This workflow looks for the strain along [001] under uniaxial stress that brings the minimum direct gap of Ba2TiSnO6 (Fm-3m) to 2.728 eV, with a tolerance of 0.010 eV. The calculations use WC in SIESTA. Before these calculations, the structures had been relaxed with a different method, PBEsol. Runs are available only at the following settings: -2, -1, 0, +1 and +2 %.

A first run is made at 0 %. It gives 2.855 eV. The value so far is too high, but one run gives no direction. A second run at +2 % gives 2.727 eV. With this result inside the tolerance, the workflow stops, having used two runs in total. Interpolating the results gives about +1.98 % as the setting where exactly 2.728 eV would be reached.